# The refractive index across crystals of space group R3m and the search for a target value

Using r2SCAN in the unnamed plane-wave code, we calculate the refractive index of 11 crystals of space group R3m one by one until a value of 2.309, within 0.040, is found.

The band gap of each candidate is known from earlier calculations and is listed in the following table.

| candidate | band gap (eV) |
|---|---|
| YSc2GaN4 | 0.89 |
| YSc2InN4 | 1.13 |
| YSc2AlN4 | 0.59 |
| SnPbO3 | 1.96 |
| KNaNb2O6 | 2.77 |
| ZnSe | 1.90 |
| Mg2SeS | 3.46 |
| YSc3GaN5 | 0.70 |
| HfSiC2 | 1.58 |
| AlSbO3 | 3.62 |
| Na3TaSe3S | 3.13 |

In crystals of space group R3m, as earlier results show, those with a larger band gap mostly have a lower refractive index. The search is directed accordingly.

A first calculation for KNaNb2O6 yields 2.197. With the result below the target, we continue with SnPbO3, whose band gap is smaller at 1.96 eV. It gives 2.283. The search thus ends with this crystal, which meets the target within the tolerance.